The question addressed was which of 9 crystals of space group P6/mmm attains a volume per atom of 24.2 Å³, within 0.4 Å³. The volume per atom was calculated successively for single candidates, using PBE with VASP.

For all candidates, the mean atomic mass was known beforehand. The values are given below.

```json
[
  {"candidate": "DyCo4B", "mean atomic mass (u)": 68},
  {"candidate": "YVCo3B", "mean atomic mass (u)": 55},
  {"candidate": "Ti3CoB8", "mean atomic mass (u)": 24},
  {"candidate": "FeSb", "mean atomic mass (u)": 89},
  {"candidate": "TbNi4B", "mean atomic mass (u)": 67},
  {"candidate": "In2Ag", "mean atomic mass (u)": 113},
  {"candidate": "Ta3FeB8", "mean atomic mass (u)": 57},
  {"candidate": "HoCo4B", "mean atomic mass (u)": 69},
  {"candidate": "Ho2YZn6Ni9", "mean atomic mass (u)": 74}
]
```

The selection is guided by earlier results for crystals of space group P6/mmm, in which a higher mean atomic mass mostly went with a larger volume per atom.

1. The first candidate was HoCo4B, for which a volume per atom of 12.3 Å³ was obtained.
2. Since the last result was too low, a candidate with a higher mean atomic mass was taken. For In2Ag (113 u), 24.2 Å³ was obtained.

This crystal is therefore the one that was sought, and the search is ended.